Task: among 9 crystals of space group Cm that contain antimony, find one whose estimated Vickers hardness is 5.8 GPa, within 0.1 GPa. Candidates are computed one after another. We use PET-OMAD-S in UPET.

From earlier calculations we have the following mean nearest-neighbour distances.

```
candidate      mean nearest-neighbour distance (Å)
Ga3In3SbAs2P3                                2.474
Al3Ga3Sb2P4                                  2.401
AlGaIn2Sb4                                   2.698
Al5Sb4As                                     2.600
Al3In2Sb2P3                                  2.469
Ga6Sb5As                                     2.582
AlIn5Sb4As2                                  2.661
Al4GaSb4As                                   2.586
AlInB4Sb6                                    2.346
```

The choice rests on earlier results for crystals of space group Cm that contain antimony. There, a larger mean nearest-neighbour distance mostly comes with a lower estimated Vickers hardness.

The search begins with AlIn5Sb4As2. It gives 3.2 GPa. Too low. The next candidate needs a smaller mean nearest-neighbour distance. We take AlInB4Sb6, at 2.346 Å. The result is 5.8 GPa. This crystal meets the target of 5.8 GPa. The search stops here.